The task is to find, among 13 crystals that contain tin, one with a band gap within 0.08 eV of 0.59 eV. Each candidate requires a separate LDA calculation in the unnamed plane-wave code.

The volume per atom of each candidate is known from earlier calculations and is listed below.

| candidate | structure | volume per atom (Å³) |
|---|---|---|
| SnO2 | I4_1/amd | 13.4 |
| SnSe2 | CdI2 type | 24.6 |
| SnO2 | I-42d | 20.9 |
| SnS | rock salt | 23.0 |
| ZnSnP2 | I-42d | 21.7 |
| CoSn2 | I4/mcm | 17.3 |
| PdSn4 | Ccce | 22.9 |
| Si3Sn | C2/m | 22.7 |
| Sn4SeS3 | Pm | 23.4 |
| SnO2 | Pbcn | 11.6 |
| Ge2Sn | antifluorite | 24.2 |
| SnO2 | P6_422 | 22.0 |
| CsSnBr3 | cubic perovskite | 36.4 |

Earlier results for crystals that contain tin show that those with a larger volume per atom mostly have a smaller band gap. This guides the choice of the next candidate.

Run 1: Ge2Sn, 0.00 eV. The value is below the target, which calls for a smaller volume per atom. SnO2 (I-42d), at 20.9 Å³, gives 2.27 eV. A linear estimate gives about 23.3 Å³ for the volume per atom required. Among the candidates not yet calculated, Sn4SeS3 is closest at 23.4 Å³. Its result is 0.59 eV. The tolerance is met, and this crystal is the one looked for. The search took three runs.